The task is to find the share of S replaced by Se that gives NaLiS2 (P3m1) a maximum zone-centre vibration frequency of 406.96 cm⁻¹. The result may differ from the target by 10.00 cm⁻¹. Each run uses PET-OMat-S in UPET 0.3.1. The only settings that can be computed are 0, 25, 50, 75 and 100 %.

The search starts at 75 %. The result is 348.34 cm⁻¹. This is too low. With one run, the right direction is unknown. The second run uses 25 %. Its result is 407.37 cm⁻¹. That meets the target of 406.96 cm⁻¹. No further runs are needed.